Using rev-vdW-DF2 in VASP 6.6.1, we look for the biaxial strain in the (0001) plane that brings the band gap of Zr3Hf2Se3S7 (P3m1) to 0.383 eV, allowing a tolerance of 0.030 eV. No settings other than -3, -1.5, 0, +1.5 and +3 % were considered in the runs.

The first run, at −3 %, gives 0.000 eV.

A value that is too low at the very end of the range leaves only one direction open. The search accordingly moves to 0 %, where the result is 0.371 eV. This result, 0.371 eV at 0 %, is within the tolerance, so 0 % is the answer.